The question here is at which biaxial strain in the (001) plane the band gap of RbMg2AsSe (I-4m2) reaches 0.585 eV, within 0.006 eV. I answered it with PBEsol calculations in Quantum ESPRESSO. Only a fixed set of settings could be run, namely -1.5, -1, -0.5 and 0 %.

A first run at 0 % resulted in 0.545 eV.

Since the first result, taken at the outermost setting, was too low, only one direction was left to explore. The next run used -1 % and returned 0.626 eV.

A straight line through the last two runs reaches the target at about -0.49 %. The nearest available setting is -0.5 %, and it gave 0.586 eV.

With this value inside the tolerance, I ended the search, having made three runs.